## Work function among sheets that contain niobium

In this part we want to find which of 11 sheets that contain niobium has a work function of 7.13 eV, within 0.05 eV. The work function is calculated for one candidate at a time with r2SCAN in GPAW.

From earlier calculations we already know the mean nearest-neighbour distance for every candidate. These values are shown here:

```
candidate  mean nearest-neighbour distance (Å)
NbO2                                    2.0670
NbMoS4                                  2.4255
Nb2MoS6                                 2.4335
Nb2PdTe6                                2.7178
NbTe2                                   2.8068
NbSn3S8                                 2.5281
Nb2Te3Se                                2.6883
Nb2PdS6                                 2.4050
Nb2CO2                                  2.1078
NbMoTe4                                 2.7681
NbMoSe4                                 2.5523
```

Earlier results for sheets that contain niobium show that those with a larger mean nearest-neighbour distance mostly have a smaller work function. We used this to guide which candidate to try.

For Nb2Te3Se, our first candidate, we get a work function of 5.27 eV. That falls short of the target. Moving to a smaller mean nearest-neighbour distance, we tried NbO2 at 2.0670 Å, which gives 7.14 eV. So this is the crystal we were looking for.